Which of 8 crystals of space group I4_1/amd that contain oxygen has a minimum direct gap of 2.75 eV, within 0.10 eV? To find out, we run HSEsol calculations in VASP, one candidate per run. One thing to keep in mind is that the structures were relaxed beforehand with a different method, PBEsol.

For every candidate, we already know the mean atomic mass, listed here:

```
candidate  mean atomic mass (u)
GeO2                         35
SrCu2O2                      49
ZrO2                         41
TiO2                         27
BaCu2O2                      59
SnO2                         50
CaCu2O2                      40
SiO2                         20
```

Earlier results for crystals of space group I4_1/amd that contain oxygen show that those with a higher mean atomic mass mostly have a smaller minimum direct gap, so we use that to choose. Our first calculation is for TiO2, which comes to 3.86 eV. The result exceeds the target, and the search turns to a higher mean atomic mass. The choice is CaCu2O2, at 40 u, which yields 2.68 eV. So this is the crystal we were looking for.